This entry records a search among 9 crystals that contain fluorine for a band gap of 8.869 eV, within 0.300 eV. I run TASK in GPAW 26.7.0 for one candidate at a time. The geometries come from an earlier relaxation with PBE. I already have the mean atomic mass for all candidates, as follows.

```json
[
  {"candidate": "MgAgF3", "structure": "cubic perovskite", "mean atomic mass (u)": 38},
  {"candidate": "LiF", "structure": "rock salt", "mean atomic mass (u)": 13},
  {"candidate": "Li4ClF3", "structure": "Pm-3m", "mean atomic mass (u)": 15},
  {"candidate": "CdF2", "structure": "fluorite", "mean atomic mass (u)": 50},
  {"candidate": "Rb2KFeF6", "structure": "Fm-3m", "mean atomic mass (u)": 38},
  {"candidate": "Ga4P3F3", "structure": "C2", "mean atomic mass (u)": 43},
  {"candidate": "PbF2", "structure": "fluorite", "mean atomic mass (u)": 82},
  {"candidate": "Li2ClF", "structure": "P4/mmm", "mean atomic mass (u)": 17},
  {"candidate": "Li4Cl3F", "structure": "Pm-3m", "mean atomic mass (u)": 19}
]
```

In earlier results for crystals that contain fluorine, the mean atomic mass and the band gap mostly move in opposite directions, with a higher mean atomic mass usually meaning a smaller band gap. This guides my choice.

1. Starting with CdF2, I obtain a band gap of 5.192 eV.
2. To bring the value up I go to a lower mean atomic mass: Li4Cl3F at 19 u gives 8.786 eV.

So this is the one, found after two runs.